Here we search 10 crystals that contain hafnium for one with a Debye temperature of 203.7 K, with a tolerance of 10.0 K. Each step is a PET-OMAD-S calculation in UPET for a single candidate. From earlier calculations, we already know the mean nearest-neighbour distance of each candidate. They are listed here.

```
candidate          mean nearest-neighbour distance (Å)
Li2HfMoO6 (R3)                                    1.94
HfTi3CN3 (R3m)                                    2.14
ZrHf2Ti2N5 (C2/m)                                 2.17
HfAl3 (I4/mmm)                                    2.77
ZrHfTiN3 (Imm2)                                   2.19
Hf2Cd (I4/mmm)                                    3.05
ZrHfPd2Si4 (Pm)                                   2.51
HfTa3C4 (Pm-3m)                                   2.24
HfPdSi (Pnma)                                     2.55
Hf2Au (I4/mmm)                                    2.94
```

Earlier results tell us something helpful about crystals that contain hafnium: those with a larger mean nearest-neighbour distance mostly have a lower Debye temperature. We let this guide the search. Our first calculation is for ZrHfPd2Si4, with a result of 306.0 K. Too high. The next candidate should have a larger mean nearest-neighbour distance, so we take HfPdSi, at 2.55 Å, and get 378.2 K. With HfPdSi, the search moved away from the target despite the rule of thumb. The mean nearest-neighbour distance does not decide everything, and we continue. We are above the target, so we go to Hf2Au, whose mean nearest-neighbour distance of 2.94 Å is larger. This gives 204.6 K. This lies within the tolerance, so the search ends with this crystal.